We want to find, among 10 crystals that contain aluminium, one with a formation energy of -0.441 eV/atom (within 0.040 eV/atom). Each candidate is calculated in turn using PBEsol in VASP.

The table below lists the volume per atom of each candidate, as known from earlier calculations.

| candidate | structure | volume per atom (Å³) |
|---|---|---|
| AlIn3Sb2P2 | C2 | 28.4 |
| AlGaS3 | R-3 | 17.5 |
| NbAlWC | P-3m1 | 13.7 |
| SrAl2SnO6 | R32 | 10.4 |
| Al3Sn | Cmmm | 19.2 |
| Al4CuPt3 | R3 | 14.2 |
| KAlSi | half-Heusler | 24.7 |
| NbAlSiC | R3m | 13.1 |
| AlCoNiIr | Pmmm | 12.0 |
| Al2FeCo4W | R-3m | 11.8 |

In crystals that contain aluminium, the volume per atom and formation energy have tended to move together in earlier results: a larger volume per atom mostly means a higher formation energy. That guides the search. The first candidate is AlGaS3, with a formation energy of -0.834 eV/atom. This is too low. Going to a larger volume per atom leads to KAlSi, at 24.7 Å³, which gives 0.364 eV/atom. The linear estimate from the last two results is a volume per atom of roughly 19.9 Å³. Al3Sn, with 19.2 Å³, is the closest of those left, and its result is 0.138 eV/atom. To sum up the three runs: the results and the search rule point to a volume per atom somewhere between 17.5 Å³ and 19.2 Å³ for the crystal we want. Looking through the candidates not yet tried, none has a volume per atom in that interval. The best result so far remains -0.834 eV/atom, for AlGaS3.